Finding a crystal with a target Fermi velocity among crystals that contain iridium

To find which of 12 crystals that contain iridium has a Fermi velocity of 3.133 ×10⁵ m/s, within 0.050 ×10⁵ m/s, we run PBE calculations in Quantum ESPRESSO 7.5 on one candidate at a time.

The table below lists the volume per atom of every candidate, taken from earlier calculations.

```
candidate  structure  volume per atom (Å³)
NbCo2Ir       P4/mmm                 13.09
FeNiIr2       P4/mmm                 13.04
Co2Ir         I4/mmm                 12.28
Co2NiIr         Pmm2                 12.00
TaCoIrRu        Pmmm                 14.02
IrSi       CsCl type                 13.55
CuIr         WC type                 13.51
TiAlCoIr        P4mm                 13.54
PdIr2         I4/mmm                 14.79
Co2AgIr       P4/mmm                 13.68
Pt2Ir           Immm                 15.21
CuIr            Cmmm                 13.69
```

In earlier results for crystals that contain iridium, the Fermi velocity mostly rises with the volume per atom, so a larger volume per atom points to a higher Fermi velocity. This guides our choice.

Candidate one is IrSi, and its Fermi velocity is 3.300 ×10⁵ m/s. That is too high, so the next crystal should have a smaller volume per atom: NbCo2Ir, with 13.09 Å³. It gives 3.185 ×10⁵ m/s. A linear estimate from the last two results points to a volume per atom near 12.88 Å³. The closest remaining candidate is FeNiIr2, at 13.04 Å³, which gives 3.141 ×10⁵ m/s. This crystal meets the target within the tolerance, and the search ends after three runs.